We ask at which strain along [001] under uniaxial stress the uniaxial stress of TiSnS4 (I-4) reaches -0.279 GPa, within 0.060 GPa, and answer this with PBEsol calculations in SIESTA. Calculations are available only at the following settings: -3, -1.5, +1.5 and +3 %.

A first calculation at +1.5 % gives a value of 0.330 GPa.

The current value is too high, and the physics offers a clear guide here: more stretching needs more tensile stress. Following this, the search turns to -3 %, where the value is -0.535 GPa.

Fitting a straight line to the last two results gives an estimate of about -1.7 %. The nearest available choice is -1.5 %, where the calculation returns -0.259 GPa.

This meets the target of -0.279 GPa within the tolerance, which concludes the search after three runs.